The question is at which strain along [110] under uniaxial stress the minimum direct gap of ScAlN2 (P4/mmm) reaches 2.22 eV, within 0.01 eV. Calculations with GLLB-SC in GPAW answer it. The geometries come from a prior relaxation with PBEsol. No runs can be made at settings other than -1.5, -1, -0.5 and 0 %.

At 0 %, the first run gives 2.25 eV. Step one took the extreme setting. The value came out too high. This leaves settings on a single side. -1 % is chosen next. The result is 2.20 eV.

A straight line through the last two runs reaches the target at about -0.60 %. The nearest available setting is -0.5 %. It gives 2.22 eV. This lies within the tolerance. The search ends after three runs.